### TaSi2 (P6_222) with the share of Ta replaced by Nb varied to match a required lattice parameter c

Task: find the share of Ta replaced by Nb that gave TaSi2 (P6_222) a lattice parameter c of 6.6089 Å, to within 0.0004 Å. The calculations were done with PBE in GPAW 26.7.0. Only 0, 33.3, 66.7 and 100 % were open to calculation, so the answer had to be chosen from among these values.

Starting at 33.3 %, we found 6.6058 Å. As the first value was too low and its trend unknown, a second run was made at 0 %, which gave 6.6024 Å. Treating the last two results as lying on a straight line gave an estimate of about 64 %, so the next run was made at 66.7 %, yielding 6.6087 Å. This was within the tolerance of the target, and the search ended after three runs.